# Selection of a crystal from crystals that contain selenium for a set band gap

The aim was to find which of 12 crystals that contain selenium had a band gap of 0.511 eV, within 0.060 eV. The band gap was calculated with AM05 in VASP 6.6.1 for one candidate at a time. The atomic positions and cell shapes were taken from an earlier relaxation with PBE. The following table gives the mean atomic mass of each candidate, which was known before the search began.

| candidate | structure | mean atomic mass (u) |
|---|---|---|
| TiSnPb2Se6 | Pmm2 | 105.5 |
| Zn3CdSe2S2 | P3m1 | 66.3 |
| Li2GeSe3 | Cc | 53.9 |
| Zn6SeS5 | P3m1 | 52.6 |
| Zn8SeS7 | P3m1 | 51.7 |
| Ag3BiSe3 | R3c | 109.9 |
| GeSb2Te3Se | Imm2 | 111.1 |
| Li2GeSeS2 | Cc | 38.3 |
| Pb4Te2SeS | Pmmm | 149.4 |
| HfSe2 | P2_1/c | 112.1 |
| Pb4Te2SeS | Fmmm | 149.4 |
| Na2WSe4 | P-62m | 78.0 |

The choice of candidates was guided by earlier results for crystals that contain selenium, in which the band gap was mostly smaller where the mean atomic mass was higher. Starting with Li2GeSe3, the calculation gave 1.583 eV. To lower the result, a candidate with a higher mean atomic mass was selected, namely HfSe2 (112.1 u). It gave 0.503 eV. With this result the search was complete, as the crystal met the target.